### Choosing share of Nb replaced by Ta to set the bulk modulus of Rb2KNb3O9 (P3m1)

Question: what share of Nb replaced by Ta gives Rb2KNb3O9 (P3m1) a bulk modulus of 156 GPa, within 2 GPa? The runs below use PBEsol as implemented in the unnamed code. I can run calculations only at the following settings: 0, 33.3, 66.7 and 100 %.

Run one, at 66.7 %: 140 GPa. The value falls short of the target. With only one run I cannot tell which way to go, so I try 33.3 %, which gives 125 GPa. The value moved away from the target, so I go the other way, to 100 %. It gives 157 GPa. It matches the target of 156 GPa within the tolerance. Search complete.